Identifying a crystal with a required shear modulus among crystals that contain lithium

Which of 8 crystals that contain lithium has a shear modulus of 98.8 GPa within 0.6 GPa? To answer this, candidates were calculated one after another using PET-OMat-S as implemented in UPET.

The following table lists, for each candidate, the volume per atom established in earlier calculations.

| candidate | volume per atom (Å³) |
|---|---|
| Li4P3C2N (Amm2) | 20.771 |
| Li2VSbO6 (P4/m) | 10.681 |
| Ba2NaLiBi2 (P-62m) | 36.301 |
| Li2AlPTe (P4/mmm) | 19.683 |
| Li5AlAgSn (R3m) | 17.180 |
| Li18Si3Ge5 (P3m1) | 15.333 |
| LiCdCu6 (P4/mmm) | 12.969 |
| LiNi2Sn (Heusler) | 13.428 |

The choice of the next candidate draws on earlier results for crystals that contain lithium, in which a larger volume per atom was mostly accompanied by a lower shear modulus.

1. The calculation for Ba2NaLiBi2, the first candidate, gives 11.7 GPa.
2. Being below the target, this result points to a smaller volume per atom. LiCdCu6, with 12.969 Å³, was therefore calculated next and gives 27.8 GPa.
3. As the result falls short of the target, we turned to Li2VSbO6, whose volume per atom is smaller (10.681 Å³). The calculated value is 98.7 GPa.

Its value matches the target of 98.8 GPa within the tolerance, so this is the crystal being looked for.